The question is simple to state: what pressure gives LiH (rock salt) a transverse speed of sound of 7.889 km/s, to within 0.050 km/s? Calculations with PBEsol in VASP 6.6.1 provide the answer. The settings at which I am able to carry out runs are 0, 5, 10 and 20 GPa.

I begin at 10 GPa, which gives 8.003 km/s. Since the result lies above the target and one run says nothing about the direction, I add a run at 0 GPa, which gives 7.365 km/s. Somewhere between 0 GPa and 10 GPa the target must be reached, so I run 5 GPa next. The result is 7.750 km/s. The search ends without a match. 5 GPa and 10 GPa are neighbouring settings whose results bracket 7.889 km/s, yet both miss the tolerance. I report 10 GPa as the closest, at 8.003 km/s, and a linear interpolation puts the target near 7.7 GPa.